Finding the share of Ti replaced by Zr that gives TiAl (P4/mmm) a chosen lattice parameter a

Here the share of Ti replaced by Zr serves as the setting to be tuned. The goal is a lattice parameter a of 2.825 Å for TiAl (P4/mmm), within 0.002 Å, as calculated with MACE-MPA-0 in MACE. The calculations are available only at the following settings: 0, 6.25, 12.5 and 25 %.

The first run, at 0 %, gives 2.813 Å.
The first run was made at an extreme setting. Its result was too low. This left only the settings on one side as candidates. The next choice was 6.25 %, which gave 2.824 Å.
The search is complete after two runs. At 6.25 %, the value is 2.824 Å.